Determination of the biaxial strain in the (001) plane that yields a target minimum direct gap in Ba2YNbO6 (Fm-3m)

At which biaxial strain in the (001) plane does the minimum direct gap of Ba2YNbO6 (Fm-3m) attain 3.424 eV, within a tolerance of 0.005 eV? This question is addressed by r2SCAN calculations in GPAW. In the present work, only the settings -0.75, 0, +0.75 and +1.5 % were accessible to calculation.

At 0 %, the first result is 3.530 eV. The first value is above the target, and a single point cannot show the trend. A run at +0.75 % therefore follows, giving 3.477 eV. The straight line through the preceding two runs meets the target at roughly +1.50 %. At the nearest available setting, +1.5 %, the result is 3.424 eV. This falls within the tolerance, and the search is accordingly concluded.

For reference, the complete sequence of runs is given in the following table.

| strain (%) | minimum direct gap (eV) |
|---|---|
| 0 | 3.530 |
| 0.75 | 3.477 |
| 1.5 | 3.424 |